This search sought the biaxial strain in the (100) plane giving InCuBr4 (C2/m) a mean nearest-neighbour distance of 2.6470 Å, within 0.0020 Å. All runs used PET-MAD-S 1.6+D3(BJ) with UPET 0.3.1. Runs were possible only at -2.4, -1.2, 0, +1.2 and +2.4 %.

At 0 %, the first run gave 2.6572 Å. The value so far was too high. Since stretching a crystal usually moves its atoms apart, the next run used −1.2 %, which gave 2.6479 Å. This was close enough to 2.6470 Å to end the search. In total it took two runs.